Searching among crystals that contain lithium for a chosen formation energy

Which of 11 crystals that contain lithium reaches a formation energy of -0.49 eV/atom, within 0.03 eV/atom? To answer this, I computed the formation energy of one candidate at a time with PBEsol in VASP. The following table gives the previously calculated mean nearest-neighbour distance for each candidate.

| candidate | mean nearest-neighbour distance (Å) |
|---|---|
| NaLi5Bi2 (P3m1) | 2.8157 |
| LiClO4 (Cmcm) | 1.5504 |
| Li3TlSe3 (Pm-3m) | 2.7551 |
| Li2Ag3Au3 (P-3m1) | 2.7638 |
| LiAg2 (CdI2 type) | 2.7593 |
| Li2AgBi (Heusler) | 2.8582 |
| Li2CuO2 (Immm) | 1.9330 |
| LiGaSeS (P2/c) | 2.5046 |
| LiAlTe2 (R3m) | 2.5830 |
| LiFeSe2 (I4_1/amd) | 2.4155 |
| LiTi2 (P6_3/mmc) | 2.6327 |

The choice of candidates was guided by earlier results for crystals that contain lithium, in which a larger mean nearest-neighbour distance was mostly accompanied by a higher formation energy. The search opened with LiTi2, which yielded 0.43 eV/atom. With the result too high, I selected Li2CuO2, which has a smaller mean nearest-neighbour distance of 1.9330 Å. It yielded -1.41 eV/atom. A straight line through the last two results puts the target at a mean nearest-neighbour distance of about 2.2828 Å. Of the remaining candidates, LiFeSe2 comes closest, at 2.4155 Å, and it gave -0.50 eV/atom. This crystal is therefore the one I was looking for.